# Picking a crystal by its band gap from among crystals of space group C2/c

My aim was a crystal with a band gap of 2.035 eV, within 0.100 eV, chosen from 9 crystals of space group C2/c. I calculated each candidate's band gap in turn with AM05 in Quantum ESPRESSO. I used crystal structures that had already been relaxed with PBEsol. Each candidate's mean atomic mass was available before the search:

| candidate | mean atomic mass (u) |
|---|---|
| SbO2 | 51 |
| InCuW2O8 | 56 |
| LaNbSe4 | 91 |
| LaNbS4 | 60 |
| LaNbO4 | 49 |
| AsO2 | 36 |
| BiO2 | 80 |
| YScSi2O7 | 27 |
| VNiPt | 102 |

Earlier results offer a useful hint for crystals of space group C2/c. Those with a higher mean atomic mass mostly have a smaller band gap, so I chose with that in mind. First up is BiO2, with a band gap of 1.118 eV. That is too low, so next comes a crystal with a lower mean atomic mass: LaNbS4, with 60 u. It gives 0.326 eV. With LaNbS4, the value went the wrong way despite the rule of thumb. Clearly the mean atomic mass is not the whole story, and the search continues. Since the value is too low, I chose AsO2, with a mean atomic mass of 36 u, which is lower. The result is 2.025 eV. That value is what I was looking for, so the search ends with this crystal.